## Locating the biaxial strain in the (100) plane at which Sr2HfRuO6 (I4/m) attains a prescribed in-plane stress

Calculations with PBEsol in VASP are used to determine the biaxial strain in the (100) plane at which Sr2HfRuO6 (I4/m) attains an in-plane stress of -5.8 GPa, to within 0.7 GPa. Runs are possible at no settings other than -2, -1, +1 and +2 %, so the question can be answered only to within the spacing of this set.

Starting at +1 %, one obtains 3.2 GPa.

It is known that more stretching needs more tensile stress. With the current value too high, this fixes the side on which the search must continue, and the run with -1 % returned -3.5 GPa.

Drawing a straight line through the last two points, one expects the target near -1.7 %. The run at -2 %, the nearest setting to this, yields -7.2 GPa.

Between -2 % and -1 % there is no further setting to try, and neither of them brings the result within the tolerance of the target. The closest approach is that of -2 %, which gives -7.2 GPa. If the result varied linearly between the two, it would reach -5.8 GPa at about -1.6 %.